The goal is a crystal with a lattice parameter a of 6.589 Å, within 0.020 Å, from among 8 crystals of space group P-43m that contain tellurium. Each candidate is computed separately using revTPSS in VASP.

The mean atomic mass of each candidate is already known and is listed below.

```
candidate  mean atomic mass (u)
Be4Te3Se                  62.23
Mg4Te3Se                  69.87
Zn4Te3Se                  90.41
Cd3HgTe4                 131.03
Hg4Te3Se                 158.02
Cd4Te3Se                 113.93
MgHg3Te4                 142.06
Hg3PbTe4                 164.92
```

The choice is guided by earlier results for crystals of space group P-43m that contain tellurium. In these, a higher mean atomic mass mostly accompanies a larger lattice parameter a.

Be4Te3Se is calculated first and gives a lattice parameter a of 5.530 Å. The value lies below the target. Next comes Hg3PbTe4, which has a higher mean atomic mass, namely 164.92 u, and gives 6.768 Å. Joining the last two results by a straight line gives a mean atomic mass of about 150.07 u for the target. Hg4Te3Se, whose mean atomic mass is 158.02 u, is the nearest remaining choice and gives 6.490 Å. No crystal was found. The mean atomic mass sought lies between 158.02 u and 164.92 u, according to the results obtained and the rule that directed the search. There is no untried candidate within these bounds. Of the crystals computed in three runs, Hg4Te3Se came closest, with 6.490 Å.